The question is which of 12 crystals that contain indium has a minimum direct gap of 0.26 eV, within 0.06 eV. It is answered by calculating the minimum direct gap of the candidates one by one, with LDA in SIESTA. A different method, PBE, had been used to relax the crystal structures before these calculations were made.

Before the search is started, the mean atomic mass is known for every candidate, as shown below.

```
candidate          mean atomic mass (u)
ScGa2InO6 (Cm)                     39.5
GaIn4P5 (R3m)                      68.4
Ga2In3AsP4 (R3m)                   68.3
AlIn2N3 (Cmc2_1)                   49.8
GaIn2P3 (I-4m2)                    65.4
AlInS3 (R3c)                       47.6
Y2ScInN4 (I4/mmm)                  49.2
Al2GaInP4 (Pm)                     45.3
Ga3InO6 (Cm)                       42.0
ScAlIn2N4 (Cm)                     44.7
Al3InN4 (Cm)                       31.5
V3In3N8 (Pm)                       43.5
```

Among crystals that contain indium, a higher mean atomic mass has mostly been found together with a smaller minimum direct gap in earlier results. The search is guided by this rule.

The first candidate is Y2ScInN4, for which a minimum direct gap of 0.36 eV is obtained.

The value is too high. The next candidate is therefore AlIn2N3, whose mean atomic mass of 49.8 u is higher, and 0.99 eV is found for it.

For AlIn2N3, the result moved away from the target rather than towards it. It can be seen that mean atomic mass is not the only thing that matters. The search is therefore carried on. A higher mean atomic mass should bring the value down, so GaIn2P3 is chosen, with 65.4 u. Its result is 0.50 eV.

The result lies above the target. For this reason GaIn4P5 is taken next, as its mean atomic mass is higher (68.4 u). A value of 0.26 eV is obtained.

This result lies within the tolerance, and the search among the crystals is stopped here after four runs.